Calculations with r2SCAN+rVV10 in VASP were used to locate the strain along [0001] under uniaxial stress at which the volume per atom of SnS2 (P6_3mc) came to 23.18 Å³, within 0.02 Å³. Only the settings 0, +0.5, +1 and +1.5 % were available for the calculations.

At 0 %, the initial run resulted in 23.09 Å³.

The value obtained so far was too low. Since stretching a crystal usually gives it more volume, the search moved to +0.5 %, which gave 23.19 Å³.

The target of 23.18 Å³ was thus met within the tolerance, and no further runs were made.